The question is which of 11 crystals that contain tellurium has a minimum direct gap of 1.36 eV, within 0.08 eV. We calculate the minimum direct gap with HSE06+D3(BJ) in VASP, one candidate at a time. Before these calculations, the structures had already been relaxed with LDA.

For each candidate we already know the mean atomic mass, as shown below.

| candidate | structure | mean atomic mass (u) |
|---|---|---|
| Pb4Te3Se | P-43m | 161.32 |
| Zn2TeS | P3m1 | 72.60 |
| Mg2Hg2Te2SeS | Pmm2 | 102.00 |
| Mg4Te3Se | P-43m | 69.87 |
| Cd2TeS | P3m1 | 96.12 |
| Mg2TeS | P3m1 | 52.07 |
| Ca2TeS | P-6m2 | 59.95 |
| Zn4Te3Se | P-43m | 90.41 |
| Cd4Te3Se | P-43m | 113.93 |
| Cd2TeSe | P3m1 | 107.85 |
| Cd2Hg2Te2SeS | Pmm2 | 124.03 |

For crystals that contain tellurium, previous results suggest that the mean atomic mass and the minimum direct gap tend to move in opposite directions: a higher mean atomic mass mostly means a smaller minimum direct gap. The search makes use of this. A first run for Ca2TeS yields 3.60 eV. Too high. We therefore moved to a higher mean atomic mass and took Cd2Hg2Te2SeS, with 124.03 u. It yields 0.65 eV. Drawing a straight line through the last two results, we expect the target at a mean atomic mass of roughly 108.61 u. Cd2TeSe, with 107.85 u, is the nearest remaining candidate and gives 1.23 eV. A straight line through the last two results puts the target at a mean atomic mass of about 104.22 u. Of the remaining candidates, Mg2Hg2Te2SeS (102.00 u) comes nearest, and it gives 1.33 eV. With this value inside the tolerance, the search is complete and this crystal is the answer.